Here is how I searched 11 crystals of three elements for a maximum zone-centre phonon frequency without LO shift of 274.68 cm⁻¹, within 20.00 cm⁻¹. The runs used PET-OMat-S+D3(BJ) in UPET 0.3.1, one candidate at a time.

These are the volumes per atom from earlier calculations, one per candidate.

| candidate | structure | volume per atom (Å³) |
|---|---|---|
| GaSbSe3 | Pnma | 26.695 |
| ScInN2 | R3m | 15.016 |
| InCuF4 | C2/m | 14.398 |
| BaTiO3 | R3m | 13.145 |
| In4B3P7 | Cm | 18.367 |
| HgPbTe2 | P3m1 | 37.546 |
| BiSbI6 | R3 | 41.219 |
| B3AsP2 | Imm2 | 12.095 |
| CoAgO2 | R-3m | 10.884 |
| Y4Sb2S3 | P-43m | 32.886 |
| MgSnN2 | P3m1 | 14.081 |

The choice follows a trend seen for crystals of three elements: where the volume per atom is larger, the maximum zone-centre phonon frequency without LO shift is mostly lower.

BiSbI6 came first, with a result of 151.68 cm⁻¹.

That falls short. A crystal with a smaller volume per atom should help, so I ran HgPbTe2, whose volume per atom is 37.546 Å³. It gave 136.10 cm⁻¹.

The rule of thumb failed for HgPbTe2. Its result moved away from the target, so volume per atom doesn't decide everything. The search went on. Falling short of the target, I turned to a crystal with a smaller volume per atom, GaSbSe3 at 26.695 Å³. It gives 302.18 cm⁻¹.

Too high. Next was Y4Sb2S3, with a larger volume per atom of 32.886 Å³. The result was 264.18 cm⁻¹.

This one fits, so I stopped here.